**Searching among crystals of space group Cmmm for a prescribed volume per atom**

The question is which of 9 crystals of space group Cmmm has a volume per atom of 13.531 Å³, to within 0.500 Å³. The volume per atom is calculated for one candidate at a time with MACE at the MACE-MPA-0 level.

The following table lists the known mean atomic mass of all candidates.

| candidate | mean atomic mass (u) |
|---|---|
| SrSeS | 66 |
| Ge3SnS4 | 58 |
| FeCoPt2 | 126 |
| NaLiNb2O6 | 31 |
| La3TiBi2O9 | 68 |
| AlMo | 61 |
| InSbS4 | 61 |
| GeSnO4 | 43 |
| Ba3HfTi2O9 | 55 |

Earlier results for crystals of space group Cmmm show that those with a higher mean atomic mass mostly have a larger volume per atom, and this guides the choice of candidate.

Starting with La3TiBi2O9, one obtains a volume per atom of 15.578 Å³. The value lies above the target, and Ge3SnS4, whose mean atomic mass of 58 u is lower, is tried next. The result is 21.459 Å³. The calculation for Ge3SnS4 runs counter to the rule of thumb and takes the result further from the target. Clearly, the mean atomic mass is not the whole story, and the search continues. Being too high, the result points towards a lower mean atomic mass. The choice falls on GeSnO4 (43 u), which gives 11.129 Å³. A straight line through the last two results puts the target at a mean atomic mass of about 46 u. Of the remaining candidates, Ba3HfTi2O9 comes nearest (55 u), and it gives 13.695 Å³. This crystal therefore meets the requirement, and the search is complete.